At which biaxial strain in the (001) plane does the band gap of ZnO (zinc blende) reach 0.515 eV, within 0.005 eV? Calculations with PBEsol in ABINIT answer this. The data set covers 0, +0.75, +1.5 and +2.25 % and no other settings.

At 0 %, the first run gives 0.584 eV. The first run used a setting at one end of the range. Its result was too high. Only settings on one side are left. The next run uses +0.75 % and gives 0.547 eV.

A linear estimate places the target at about +1.40 %. So the next run is at +1.5 %, which gives 0.513 eV. The result is within the tolerance, so no further run is needed.